# Which biaxial strain in the (0001) plane brings the mean nearest-neighbour distance of GaInSb2 (P3m1) to a set value

We look for the biaxial strain in the (0001) plane that brings the mean nearest-neighbour distance of GaInSb2 (P3m1) to 2.7144 Å, allowing a deviation of 0.0020 Å. The runs are PBEsol calculations carried out in GPAW 26.7.0. Calculations are available only at -2, -1, 0, +1 and +2 %, so the answer has to be chosen from among these settings.

A first calculation at 0 % yields 2.6938 Å. We know that stretching a crystal usually moves its atoms apart. With the value so far too low, this tells us to continue with +2 %, and that run yields 2.7144 Å. With this result inside the tolerance, the search is finished.